This section searches 12 crystals of three elements for a crystal with a transverse speed of sound of 4.771 km/s, allowing a deviation of 0.090 km/s. Calculations with SevenNet-l3i5 in SevenNet are carried out for one candidate after another. The table below lists the mean nearest-neighbour distance of each candidate, taken from earlier calculations.

```
candidate,structure,mean nearest-neighbour distance (Å)
Na7InO4,Cmmm,2.3077
ZnCuO2,P-4m2,1.9885
ZnCuO2,I4_1/amd,2.1302
Ta2CoRu,P4/mmm,2.6606
MgSiN2,P3m1,1.7936
Ni5CuRu,P-6m2,2.4905
CdPbSe2,R-3m,2.9453
Al7GaAu4,P-43m,2.6240
CrMoC,P3m1,2.0366
Ti4Cr3N7,C2/m,2.0630
CoCu2Pt,R3m,2.5565
MgSnAs2,R3m,2.6142
```

Earlier results for crystals of three elements show that those with a larger mean nearest-neighbour distance mostly have a lower transverse speed of sound. This guides the choice of candidates.

1. The calculation for ZnCuO2 (I4_1/amd), the first candidate, gives 2.412 km/s.
2. Since the result is below the target, a crystal with a smaller mean nearest-neighbour distance is chosen next. This is MgSiN2, whose mean nearest-neighbour distance is 1.7936 Å, and its result is 4.739 km/s.

This crystal meets the target of 4.771 km/s within the tolerance, and the search ends after two runs.